A Young's modulus of 46.56 GPa, within 8.00 GPa, is the target of this search among 14 crystals of space group P-43m that contain tin. For each candidate, the Young's modulus is obtained from a separate PET-MAD-S 1.6 calculation in UPET 0.3.1. Values of mean nearest-neighbour distance from earlier calculations are given for each candidate in the following table.

```
candidate	mean nearest-neighbour distance (Å)
Si7Sn	2.402
Cu4SnP4	2.308
Ti4PdPt3Sn4	2.668
Si3Ge4Sn	2.449
SiSn3C4	2.024
Ge3Sn4C	2.412
Cs4SnS4	2.907
Si3SnC4	1.945
GeSn4C3	2.279
Mg4SnN4	2.081
SiGe4Sn3	2.523
SiSn7	2.722
Mg4CuAu3Sn4	2.715
Sn5C3	2.325
```

Candidates are selected using a trend found in earlier results for crystals of space group P-43m that contain tin: those with a larger mean nearest-neighbour distance mostly have a lower Young's modulus.

As the first candidate, Cs4SnS4 is calculated, and its Young's modulus comes out as 22.35 GPa. This result is below the target, so a crystal with a smaller mean nearest-neighbour distance is taken next: SiSn7, whose mean nearest-neighbour distance is 2.722 Å. It gives 52.08 GPa. The target is thereby met within the tolerance, and this crystal is taken as the one looked for.